### Target minimum direct gap in crystals that contain potassium

Goal: a minimum direct gap of 2.983 eV, within 0.100 eV, among 10 crystals that contain potassium. Method r2SCAN, program GPAW, one crystal per run. Input structures: relaxed with PBEsol.

Mean atomic mass is available for every candidate:

```
candidate,mean atomic mass (u)
KNbO3 (Amm2),36.00
KBrO3 (R3m),33.40
KNa2BiF6 (Fm-3m),40.80
K2SeBr6 (Fm-3m),70.73
K2TaVO6 (Fm-3m),40.61
K3LiCr2O8 (P-3m1),25.44
KGaSnO4 (P6_3),41.65
KAgBr2 (P-3m1),76.69
KPt2S3 (R-3m),87.57
KFeSe2 (C2/c),63.22
```

Previous results for crystals that contain potassium: higher mean atomic mass, mostly smaller minimum direct gap. Used to order the candidates.

The first candidate, KNa2BiF6, gives 4.233 eV. Too high, so the search moves to a higher mean atomic mass. KFeSe2, with 63.22 u, gives 1.096 eV. Below target, so lower mean atomic mass next: KGaSnO4, mean atomic mass 41.65 u, gives 3.044 eV. This is the crystal sought. Search closed.